At which strain along [11-20] under uniaxial stress does the minimum direct gap of Ga2SeS (P3m1) come to 1.07 eV, within 0.01 eV? This is determined by calculations with PBE+D3(BJ) in VASP. Runs can only be made at the following settings: -1, 0, +1 and +2 %.

The initial calculation is made at 0 % and returns 0.99 eV. The result lies below the target. A second run at −1 % is made to find the direction and yields 1.07 eV. That meets the target of 1.07 eV within the set tolerance, so no further runs are needed.